**Selecting among crystals of three elements by effective hole mass**

Which of 12 crystals of three elements reaches an effective hole mass of 1.02 mₑ, to within 0.10 mₑ? Candidates are calculated in turn with WC in GPAW. Before these calculations, the geometries were relaxed with PBE.

Earlier calculations give the minimum direct gap of each candidate, listed in the table below.

| candidate | structure | minimum direct gap (eV) |
|---|---|---|
| NbTl3Se4 | I-43m | 2.064 |
| MgHfO3 | C2/m | 3.810 |
| Bi2TeS2 | I4_1md | 1.315 |
| CdZnS2 | P3m1 | 1.143 |
| Ga8SbP7 | Cm | 0.375 |
| AlGa3O6 | Cm | 2.410 |
| ScAlO3 | Cc | 4.272 |
| MgSiO3 | R3c | 5.125 |
| Mg6Te5S | Cm | 1.808 |
| Ga4InP5 | Imm2 | 1.118 |
| Al8SbP7 | Cm | 0.485 |
| Mg4Te3Se | P3m1 | 1.862 |

Among crystals of three elements, a larger minimum direct gap mostly goes with a larger effective hole mass, according to earlier results. The search uses this trend to pick the next candidate.

Ga8SbP7 comes first and gives 0.18 mₑ. A value that is too low calls for a larger minimum direct gap, so Bi2TeS2, whose minimum direct gap is 1.315 eV, is calculated next, giving 1.50 mₑ. Joining the last two points by a straight line gives about 0.973 eV as the minimum direct gap for the target. Among those left, Ga4InP5 at 1.118 eV is nearest, with a result of 0.19 mₑ. Since the result falls short of the target, the next choice is CdZnS2, whose minimum direct gap of 1.143 eV is larger. It yields 0.36 mₑ. At this point the search is closed without a result. Its guiding rule and the values obtained so far require minimum direct gap between 1.143 eV and 1.315 eV. The untried candidates all lie outside this window. The nearest computed value was Bi2TeS2's, at 1.50 mₑ.